## Matching a required density within a set of crystals of space group P-4m2 that contain sulfur

The task: among 10 crystals of space group P-4m2 that contain sulfur, find one with a density of 2.3 g/cm³, give or take 0.2 g/cm³. Each candidate is calculated separately with PBE+D3(BJ), using the unnamed code.

To guide the choice, we use the mean atomic mass, which is known for all candidates:

| candidate | mean atomic mass (u) |
|---|---|
| SiGeS4 | 38 |
| SiSnS4 | 46 |
| SiPbS4 | 61 |
| Bi2SCl2O | 89 |
| TiSiS4 | 34 |
| LiAlS2 | 25 |
| Bi2SI2O | 120 |
| Bi2SBr2O | 104 |
| HfSn3S8 | 66 |
| LiGaS2 | 35 |

Earlier results for crystals of space group P-4m2 that contain sulfur show that those with a higher mean atomic mass mostly have a higher density. We use this to guide the choice. First up is TiSiS4, with a result of 2.6 g/cm³. Too high a result points to a lower mean atomic mass, and LiAlS2, at 25 u, is calculated next, yielding 2.2 g/cm³. That matches the target of 2.3 g/cm³, so the search ends with this crystal.